We set out to find which biaxial strain in the (001) plane gives NiCu5 (C2/m) a volume per atom of 11.399 Å³, within 0.030 Å³, by calculating with PET-OMAD-S in UPET 0.3.1. The choice is limited, as the calculations can be carried out only at -2, -1, 0, +1 and +2 %.

The first run, at 0 %, gives 11.112 Å³. So far the value is too low. Since stretching a crystal usually gives it more volume, the next setting to try is +1 %, which gives 11.254 Å³. A linear estimate from the last two runs points to roughly +2.0 %, so the next run is at +2 %, the nearest available, giving 11.391 Å³. This falls within the tolerance of the target, and the search ends after three runs.